We look for the share of Se replaced by Te that brings the band gap of Cd4SeS3 (P3m1) to 0.94 eV, allowing a deviation of 0.05 eV. Each run uses r2SCAN in VASP. We are restricted to runs at 0, 33.3, 66.7 and 100 %.

The search begins with a run at 66.7 %, which gives 0.63 eV. Too low so far. To learn which way the value moves, we make a second run at 100 %, which gives 0.27 eV. From a straight line through the two latest points, the target should be near 38 %. At 33.3 %, the nearest possible setting, we get 0.94 eV. This is within the tolerance of the target, so the search ends here.